A crystal with a target defect formation energy among zirconium vacancies

The question is which of 11 zirconium vacancies has a defect formation energy within 0.60 eV of 9.14 eV. Calculations with PBEsol in VASP 6.6.1 are made for one candidate after another.

The outward shift of the neighbours of each candidate is known from earlier calculations. The following table lists these values.

| candidate | crystal structure | defect | mean outward shift of neighbours (Å) |
|---|---|---|---|
| Zr2Al | P6_3/mmc | Zr vacancy (11-fold site), cell of 35 atoms | -0.078 |
| Zr3HfC4 | P4/mmm | Zr vacancy (site 2 of 2), cell of 31 atoms | 0.089 |
| ZrAl3 | I4/mmm | Zr vacancy, cell of 31 atoms | -0.053 |
| Zr2Ir | I4/mcm | Zr vacancy, cell of 23 atoms | -0.012 |
| ZrAl2 | P6_3/mmc | Zr vacancy, cell of 35 atoms | 0.009 |
| Zr4Co7Ge6 | Im-3m | Zr vacancy, cell of 33 atoms | -0.074 |
| ZrHfO4 | P2_1/c | Zr vacancy, cell of 35 atoms | 0.167 |
| Zr6AlSn | Pm-3 | Zr vacancy, cell of 31 atoms | -0.010 |
| ZrNbCN | P4/mmm | Zr vacancy, +3.6% biaxial strain in the (001) plane, cell of 31 atoms | 0.028 |
| Zr3HfO8 | I-42m | Zr vacancy (site 1 of 2), cell of 23 atoms | 0.222 |
| ZrO2 | P2_1/c | Zr vacancy, cell of 23 atoms | 0.227 |

Earlier results for zirconium vacancies point to a relation between outward shift of the neighbours and defect formation energy. A larger outward shift of the neighbours mostly comes with a higher defect formation energy. The search is guided by this relation.

The first candidate, the Zr vacancy in Zr4Co7Ge6, gives 3.67 eV.

A result that is too low calls for a larger outward shift of the neighbours. The candidate the Zr vacancy in ZrNbCN has 0.028 Å. It yields 4.84 eV.

Since the result is too low, the Zr vacancy in Zr3HfC4 is chosen next for its larger outward shift of the neighbours of 0.089 Å. It yields 9.47 eV.

The target was 9.14 eV, and this result lies within the tolerance. This crystal is therefore the one that was sought.